TaNbC2 (R-3m): density against pressure

We look for the pressure at which TaNbC2 (R-3m) has a density of 11.46 g/cm³. A deviation of up to 0.01 g/cm³ is accepted. Each run is a PBEsol calculation with the unnamed code. Only the settings 0, 1.5, 3 and 6 GPa are available for runs.

At 0 GPa, the first calculation gives 11.26 g/cm³. The last result is too low. The relevant physics is that pressure raises the density. 3 GPa lies on the side this suggests. Its result is 11.36 g/cm³. Drawing a straight line through the last two results gives about 6.0 GPa. The next run is at 6 GPa, the nearest option. The result is 11.46 g/cm³. The result falls within the tolerance. The search is done, with three runs in total.